Tuning the lattice parameter a of MgZnAl4O8 (F-43m) by share of Al replaced by Sc

Target: lattice parameter a of MgZnAl4O8 (F-43m) at 8.15 Å ± 0.03 Å. Variable: share of Al replaced by Sc. Method SevenNet-l3i5, program SevenNet 0.13.0. Runs are available only at 0, 25, 50, 75 and 100 %.

Run 1, at 50 %: 8.51 Å.

High by more than the tolerance. Second point at 75 %: 8.66 Å.

Further from the target after the last step. Other side, at 0 %, gives 8.17 Å.

That meets the tolerance. No further runs needed.